### Screening crystals of space group Imm2 that contain antimony by maximum zone-centre phonon frequency without LO shift

Which of 11 crystals of space group Imm2 that contain antimony has a maximum zone-centre phonon frequency without LO shift of 280.61 cm⁻¹, within 8.00 cm⁻¹? We calculate the maximum zone-centre phonon frequency without LO shift one candidate at a time with MACE-MPA-0 in MACE. From earlier calculations we already know the bulk modulus of every candidate. The table collects these values.

```
candidate    bulk modulus (GPa)
Ga3In2Sb5                    45
In3SbPN                      66
Al2GaSb2As                   54
GaIn2Tl2Sb5                  41
AlGa6Sb7                     50
Al3SbAsP                     74
BaMnPbSb                     36
Al2Ga2InSb5                  49
In7Sb4P3                     49
BaSrSb                       26
Ga3SbAsP                     60
```

For crystals of space group Imm2 that contain antimony, earlier results link a higher bulk modulus mostly to a higher maximum zone-centre phonon frequency without LO shift. We pick candidates with this in mind. First we compute In3SbPN and find a maximum zone-centre phonon frequency without LO shift of 383.20 cm⁻¹. The value lies above the target, so the next candidate has a lower bulk modulus: AlGa6Sb7 at 50 GPa, giving 284.15 cm⁻¹. The result satisfies the target 280.61 cm⁻¹, so the search ends here. It takes two runs.